At which biaxial strain in the (100) plane does the maximum zone-centre phonon frequency without LO shift of SiGe (Amm2) come to 425.66 cm⁻¹, within 3.00 cm⁻¹? This is determined below with GFN1-xTB in tblite. The settings considered here are restricted to -1.2, 0, +1.2 and +2.4 %.

A first calculation at 0 % gives 406.76 cm⁻¹. The result falls short of the target. A second run, at +2.4 %, is needed to establish the direction, and it gives 362.87 cm⁻¹.

From a straight line through the two most recent results, the target is expected at about -1.0 %. The run is made at -1.2 %, the nearest available setting, and gives 425.55 cm⁻¹. With this value, the target of 425.66 cm⁻¹ is met within the tolerance, so the search was ended after three runs.